**Results of the formation energy search over crystals of space group I-4m2**

Here is the search for a formation energy of -2.903 eV/atom, within 0.100 eV/atom, among 9 crystals of space group I-4m2. Each candidate was calculated in turn with SevenNet-l3i5 in SevenNet 0.13.0. The table below collects the volume per atom of the candidates from earlier calculations.

| candidate | volume per atom (Å³) |
|---|---|
| HfNbO4 | 13.982 |
| HfSiO4 | 11.529 |
| YGeSbS4 | 23.385 |
| Al5In2P7 | 22.353 |
| Ti4AsC | 15.841 |
| Al5In2As7 | 25.295 |
| Al5In2Sb7 | 31.969 |
| CaCoAgAs2 | 19.128 |
| ZrSi2Ge3 | 23.487 |

For crystals of space group I-4m2, previous results suggest that the volume per atom and the formation energy mostly rise together. Candidates with a larger volume per atom should therefore have a higher formation energy, and I chose on that basis.

The first candidate was Ti4AsC, and its formation energy came out as -0.386 eV/atom.

Too high, so I picked HfSiO4, whose volume per atom of 11.529 Å³ is smaller. Its result was -2.889 eV/atom.

This one fits, and the search ended after two runs.